Search over pressure for a target volume per atom of TiAl6Ni (C2/m)

The question addressed is at which pressure the volume per atom of TiAl6Ni (C2/m) reaches 14.17 Å³, within 0.06 Å³. This is answered by PBEsol calculations in VASP 6.6.1. Runs are possible at 0, 2.5, 5 and 10 GPa and at no other settings.

A first run was made at 2.5 GPa, giving 14.48 Å³. The value obtained so far is too high. Since pressure lowers the volume per atom, the next run is made with 10 GPa, which gives 13.70 Å³. A linear estimate from the last two runs places the target near 5.5 GPa. The closest available setting is 5 GPa, where 14.20 Å³ was obtained. This agrees with the target of 14.17 Å³ within the tolerance. The search is therefore completed, after three runs.